Volume per atom of V4Ag2O11 (C2/m) as a function of strain along [001] under uniaxial stress

The question considered here is at which strain along [001] under uniaxial stress the volume per atom of V4Ag2O11 (C2/m) reaches 12.584 Å³, to within 0.010 Å³. It is answered by calculations with PBE in VASP 6.6.1. Only the settings -1.5, 0, +1.5 and +3 % are accessible to calculation.

Starting at 0 %, one obtains 12.522 Å³. The value obtained so far is too low. Since stretching a crystal usually gives it more volume, the next run is made at +1.5 %, which gives 12.589 Å³. The deviation from the target is within the tolerance, and the search ends here.